Target: a minimum direct gap of 2.812 eV ± 0.100 eV, among 11 crystals of three elements. Each minimum direct gap is calculated individually with HSE06@PBE in GPAW. The crystal structures were relaxed beforehand with r2SCAN.

The mean atomic mass of each candidate is already known:

```
candidate         mean atomic mass (u)
AlGa5N6 (P31m)                    38.3
HgPb3S4 (P3m1)                   118.8
YNbO4 (P-4m2)                     41.0
RbBiF4 (R-3m)                     61.7
Be5HgTe6 (Cm)                     84.3
AlGa7N8 (Cm)                      39.2
Al2CdTe4 (I-4)                    96.7
Na3SbSe4 (I-43m)                  63.3
Na2TeBr6 (Fm-3m)                  72.6
Ta2Nb4O15 (Cm)                    46.4
Al3Ga2P5 (Cm)                     37.5
```

Previous results for crystals of three elements show mean atomic mass and minimum direct gap moving in opposite directions in most cases, with a higher mean atomic mass usually paired with a smaller minimum direct gap. This guides the selection. Starting with RbBiF4, we obtain a minimum direct gap of 6.137 eV. The result is above the target. We move to a higher mean atomic mass and try HgPb3S4 (118.8 u), which gives 1.748 eV. A straight line through the last two results puts the target at a mean atomic mass of about 105.0 u. Of the remaining candidates, Al2CdTe4 comes nearest (96.7 u) and gives 2.394 eV. Joining the last two results by a straight line gives a mean atomic mass of about 82.4 u. Be5HgTe6, with 84.3 u, is nearest among those left and yields 2.680 eV. A straight line through the two latest results suggests a mean atomic mass of about 78.6 u. The next run is for Na2TeBr6, at 72.6 u, and gives 2.799 eV. This crystal matches the target of 2.812 eV, and the search ends after five runs.